Calculations with r2SCAN in the unnamed code are used to search 13 films that contain sulfur for one whose ionisation energy comes to 5.114 eV, allowing a deviation of 0.090 eV, with one candidate calculated at a time. Before these calculations were carried out, the crystal structures had been relaxed with a different method, PBEsol. The table below gives the band gap of the candidates, taken from earlier calculations.

```
candidate         crystal structure    film  band gap (eV)
WPbS4(001)                   I4_1/a  15.5 Å           1.02
MgZn4Se4S(11-20)                R3m   8.0 Å           2.71
Li3PS4(100)                   I-42m   5.5 Å           3.10
ReMoTe2S2(110)                 Imm2  10.1 Å           0.18
ZnHgSeS(11-20)                  R3m   4.1 Å           2.06
Zn5TeSe2S2(010)                Imm2   4.0 Å           2.34
Mg5Se2S3(010)                    Cm   4.1 Å           3.92
CuBiS2(100)                    Pnma  15.4 Å           0.35
CsAg3S2(100)                   C2/m   7.3 Å           1.25
PdSeS(010)                   Pca2_1   5.7 Å           0.98
Hf3As2S3(10-10)               P-62m   6.2 Å           0.17
ZrS2(001)                    P2_1/c  12.4 Å           1.31
Pb2SeS(10-10)                  R-3m   6.1 Å           0.23
```

Earlier results for films that contain sulfur show that those with a larger band gap mostly have a higher ionisation energy, and this trend guides the choice of candidates. The search opens with Hf3As2S3(10-10), for which the ionisation energy comes to 3.601 eV. This falls short of the target, and the search therefore turns to a crystal with a larger band gap, namely ZnHgSeS(11-20) (2.06 eV). Its result is 5.900 eV. A straight line through the last two results puts the target at a band gap of about 1.41 eV. Among the remaining candidates, ZrS2(001) comes nearest, with 1.31 eV, and it gives 5.644 eV. With the value too high, the next choice is CuBiS2(100), which has a smaller band gap of 0.35 eV and gives 4.525 eV. The last two results, joined by a straight line, point to a band gap of about 0.86 eV. The search therefore continues with PdSeS(010), whose band gap of 0.98 eV is the closest among those left, and obtains 5.456 eV. After five runs, the search ends without a match. Taken together with the rule that guided the selection, the results so far place the wanted crystal at a band gap between 0.35 eV and 0.98 eV, yet none of the candidates still untried falls within that interval. The closest result obtained was that of PdSeS(010), at 5.456 eV.